Which of 11 crystals that contain sulfur has a minimum direct gap of 4.69 eV, within 0.20 eV? To answer this, the minimum direct gap is computed for each candidate in turn, with mBJ in VASP 6.6.1. Before these calculations, the structures had been relaxed with r2SCAN.

The following table gives the known mean atomic mass of every candidate.

| candidate | structure | mean atomic mass (u) |
|---|---|---|
| Cu2HgSiS4 | Pmn2_1 | 60.5 |
| Mg3SeS2 | R3 | 36.0 |
| Al3InS6 | Cm | 38.8 |
| InCdSbS | R3m | 95.3 |
| Cd3SeS2 | R3 | 80.1 |
| Mg2ZnCd3S6 | P2/m | 53.6 |
| MgS | P6_3mc | 28.2 |
| MgZn2SeS2 | I-4m2 | 49.7 |
| Hg3SeS2 | R3 | 124.1 |
| Mg2Hg2SeS3 | P3m1 | 78.1 |
| Zn3SeS2 | R3 | 56.5 |

The choice was guided by a trend found in earlier results for crystals that contain sulfur: where the mean atomic mass is higher, the minimum direct gap is mostly smaller. The first calculation, for Cu2HgSiS4, yields a minimum direct gap of 0.93 eV. This result is too low, so a crystal with a lower mean atomic mass is taken next: MgS, with 28.2 u. It gives 5.06 eV. The straight line through the two latest results indicates a mean atomic mass of about 31.1 u. Among those left, Mg3SeS2, at 36.0 u, is nearest. It yields 4.61 eV. As the result lies within the tolerance, the search ended with this crystal.